For CsMgF3 (cubic perovskite), we searched for the strain along [111] under uniaxial stress that brings the density to 4.70 g/cm³, allowing a deviation of 0.01 g/cm³, using MACE-MPA-0 as implemented in MACE 0.3.16. Runs are available at -3, -1.5, 0, +1.5 and +3 % and at no other settings.

The first run, at +3 %, gives 4.56 g/cm³. The value so far is too low. Since stretching a crystal usually lowers its density, the next run moved to +1.5 %, which gave 4.61 g/cm³. Following a straight line through the two most recent runs, we expect the target around -1.2 %. At -1.5 %, the nearest available setting, we obtain 4.70 g/cm³. At -1.5 % we obtain 4.70 g/cm³, close enough to 4.70 g/cm³, and the search ends after three runs.